The aim was to find which of 14 sheets that contain hafnium had an ionisation energy of 7.26 eV, within 0.04 eV. The ionisation energy was calculated for one candidate at a time with PBE0@PBE in GPAW 26.7.0. The structures used here had first been relaxed with PBE+D3(BJ). Values of the band gap were available from earlier calculations for all candidates. They are collected in the table below.

| candidate | form | band gap (eV) |
|---|---|---|
| HfPtS4 | 2 layers | 2.3 |
| ZrHf2Se6 | 2 layers | 1.8 |
| ZrHfS4 | single layer | 2.7 |
| Zr2HfSe6 | single layer | 1.9 |
| HfS3 | single layer | 2.7 |
| Zr3HfSe8 | 3 layers | 1.7 |
| HfSeS | turned 180°, S over S | 2.1 |
| Hf2SnSe3S3 | 2 layers | 1.8 |
| ZrHfSe2S2 | single layer | 2.1 |
| ZrHf3S8 | single layer | 2.8 |
| HfNCl | 2 layers | 4.0 |
| ZrHfSeS3 | 2 layers | 2.3 |
| Hf3Se2S4 | 2 layers | 2.2 |
| ZrHfSe4 | 2 layers | 1.7 |

Earlier results for sheets that contain hafnium showed that those with a larger band gap mostly had a higher ionisation energy. This guided the choice of candidates.

Zr2HfSe6 was taken as the first candidate. Its ionisation energy was 6.28 eV. This was too low, so a crystal with a larger band gap came next: ZrHf3S8, with a band gap of 2.8 eV. It gave 7.26 eV. With this, the crystal matching 7.26 eV had been found, after two runs.